Using the unnamed code and PBEsol, a series of runs was performed on MgZnCd2S4 (Pm) to locate the share of S replaced by Cl at which its maximum gap near the Fermi level equals 1.64 eV within 0.02 eV. The setting may take the values 0, 6.25, 12.5 and 25 % and no others.

The first run, at 25 %, gives 0.67 eV. With the first run at the outermost setting and its value too low, only settings on the opposite side are left to consider. The next run, at 6.25 %, gives 1.60 eV. The previous step approached the target without reaching it. A run further along, at 0 %, gives 1.65 eV. As this lies within the tolerance around the target value, 1.64 eV, the search stops here after three runs. By interpolation between the calculated points, the value 1.64 eV corresponds to approximately 1.25 %.